The aim is to find the biaxial strain in the (100) plane at which MgZnSi2O6 (Cm) has a volume per atom of 10.250 Å³, to within 0.005 Å³. The runs use PBEsol in VASP. Keep in mind that runs are restricted to 0, +0.5, +1 and +1.5 %.

The first run, at +0.5 %, gives 10.219 Å³.

We are too low at the moment. Since stretching a crystal usually gives it more volume, +1.5 % is the sensible next step. It comes out at 10.284 Å³.

A straight line through the last two runs reaches the target at about +0.98 %. The nearest available setting is +1 %, which gives 10.252 Å³.

Good enough. The search is finished.